The aim is to find the biaxial strain in the (001) plane at which the minimum direct gap of TiWO5 (Pmn2_1) reaches 3.03 eV, within 0.02 eV. Calculations with HSEsol in the unnamed plane-wave code answer this. The atomic positions and cell shapes were taken from a prior PBE relaxation. Only the settings -1, -0.5, 0, +0.5 and +1 % were available for the runs.

The starting point is 0 %. It gives 3.14 eV.

This is too high. One run does not show which direction to go, so a second run is made at -0.5 %. It gives 3.03 eV.

This is close enough to the target value of 3.03 eV. The search therefore ends.